## Search of films that contain cadmium for a given ionisation energy

Search across 11 films that contain cadmium. Target ionisation energy: 5.54 eV ± 0.06 eV. Each candidate is run with r2SCAN+D3(BJ) in VASP. Geometry came from a prior PBEsol relaxation.

For each candidate, band gap is already known from earlier calculations:

```
candidate         crystal structure                     film  band gap (eV)
CdSe(11-20)                wurtzite                   10.8 Å           1.87
CdHgTeS(11-20)                 P3m1                    8.7 Å           1.37
Mg2ZnCdO4(001)                    –  12 Å, Cd at the surface           0.76
Cd2PCl(11-20)                     –    9 Å, P at the surface           1.23
Cd4AsPCl2(11-20)                  –   9 Å, As at the surface           1.18
Cd2HgSeS2(11-20)               P3m1                    8.4 Å           1.58
CdO(110)                zinc blende                   10.7 Å           0.66
Cd4SbPCl2(11-20)                  –   9 Å, Sb at the surface           1.08
Be2Cd3TeS4(100)               I-4m2                    7.7 Å           1.06
Cd4BiPCl2(11-20)                  –   9 Å, Bi at the surface           0.99
CdCN2(110)                    I-42d                    3.4 Å           2.88
```

Earlier results for films that contain cadmium show that a larger band gap mostly comes with a higher ionisation energy. This guides the choice of candidate.

1. First candidate: Cd2HgSeS2(11-20). Ionisation energy: 5.95 eV.
2. This is too high, so a crystal with a smaller band gap comes next: Cd4SbPCl2(11-20), whose band gap is 1.08 eV. It gives 5.22 eV.
3. The result is below target, so CdHgTeS(11-20), with a larger band gap of 1.37 eV, is next. It gives 5.70 eV.
4. Line through the last two results: band gap ≈ 1.27 eV. Nearest candidate left is Cd2PCl(11-20) at 1.23 eV. It gives 5.50 eV.

Match found after four runs: this is the crystal that was sought.